The strain along [001] under uniaxial stress at which the mean nearest-neighbour distance of Ba2ZrTiO6 (P4/mmm) reaches 2.1786 Å, within 0.0005 Å, is determined from calculations with PET-OMAD-S in UPET. Only the settings -1.6, -0.8, 0, +0.8 and +1.6 % could be sampled in the runs.

The first calculation, at +0.8 %, gives 2.1767 Å. The last value was found to be too low. This points to the side of +1.6 %, because stretching a crystal usually moves its atoms apart, and a value of 2.1787 Å was obtained with that setting. This result meets the target within the tolerance. The search was accordingly concluded, two runs having been made in all. An interpolation between the runs places the exact value of 2.1786 Å at about +1.560 %.